To find the biaxial strain in the (001) plane at which TaAl5CuMo (P4/mmm) had a mean nearest-neighbour distance of 2.625 Å, within 0.004 Å, a series of r2SCAN calculations was run in GPAW 26.7.0. Only the settings -3, -2, -1 and 0 % were available for the runs.

The first value obtained, at 0 %, was 2.681 Å. At this stage the result was too high. It is known that stretching a crystal usually moves its atoms apart, so the search moved to −2 %. There the value was 2.627 Å. The search was therefore finished, having reached 2.625 Å within the tolerance.